### Finding the biaxial strain in the (010) plane that gives SiGeSn2O8 (Cmm2) a chosen band gap

Using SCAN in VASP, we look for the biaxial strain in the (010) plane at which SiGeSn2O8 (Cmm2) has a band gap of 1.037 eV, give or take 0.050 eV. All structures were first relaxed with PBE and then used as they were. Only the settings -1.5, 0, +1.5 and +3 % can be used for runs.

At 0 %, the first calculation gives 1.716 eV.

The value is too high. With only one run we cannot tell the direction, so we try +1.5 % next and get 1.388 eV.

A linear estimate based on the last two runs points to about +3.1 %. At +3 %, the closest setting available, we obtain 1.058 eV.

This meets the target within the tolerance, and the search is complete after three runs.